Finding the right thickness of a film with (001) faces for the minimum direct gap of MgO (rock salt)

The goal is to find the thickness of a film with (001) faces at which the minimum direct gap of MgO (rock salt) comes to 4.260 eV, give or take 0.009 eV. The tool for this is SCAN, run in VASP 6.6.1. These calculations start from structures relaxed with PBEsol. The calculations could be run only at 6.3, 8.4, 10.5 and 12.6 Å.

The search begins at 10.5 Å, which gives 4.223 eV.

That is too low. A single run does not show which way to go, so a second run follows at 8.4 Å. It gives 4.174 eV.

The step took the value further from the target. So we try 12.6 Å, on the opposite side. There the value is 4.262 eV.

The value falls within the tolerance. With three runs, the search is complete.